One of 9 crystals of three elements is wanted with a band gap of 2.589 eV, within 0.070 eV. Candidates are calculated one at a time with PBE0@PBE, using GPAW. These calculations started from structures already relaxed with r2SCAN.

For every candidate, the mean atomic mass is known in advance and given in the following table.

| candidate | mean atomic mass (u) |
|---|---|
| Al3GaP4 (Pm) | 34.3 |
| Al3SbAs2 (I-4m2) | 58.8 |
| Al3InP4 (Pm) | 40.0 |
| Cd4SeS3 (Amm2) | 78.1 |
| WTeO6 (P6/mmm) | 50.9 |
| HfSi3O8 (P2/m) | 32.6 |
| K4CdAs2 (R-3m) | 59.8 |
| Mg2SeS (P4/mmm) | 39.9 |
| Zr3HfSe8 (P-4m2) | 90.3 |

For crystals of three elements, previous calculations show that those with a higher mean atomic mass usually have a smaller band gap, and the search makes use of this trend.

The first candidate is Al3GaP4, and its band gap comes out at 3.051 eV. The value lies above the target. A higher mean atomic mass is needed, and Al3InP4, with 40.0 u, gives 2.914 eV. Joining the last two results with a straight line points to a mean atomic mass of about 53.5 u. Among those still untried, WTeO6 (50.9 u) is nearest, and its result is 2.573 eV. This time the result is 2.573 eV, so WTeO6 meets the target after three runs.